The question addressed is which number of layers gives MoTeSe (R3m) a band gap of 0.15 eV to within 0.06 eV. The answer comes from a series of r2SCAN+D3(BJ) calculations in the unnamed code. The available settings are 1, 2, 3 and 4 layers, and runs at any other setting are not possible.

Starting at 2 layers, the workflow obtains 0.74 eV. Because the result is too high and one run cannot tell which way to go, 3 layers is tried as a second setting, giving 0.15 eV. This meets the target within the allowed tolerance, and the search ends with two runs in total.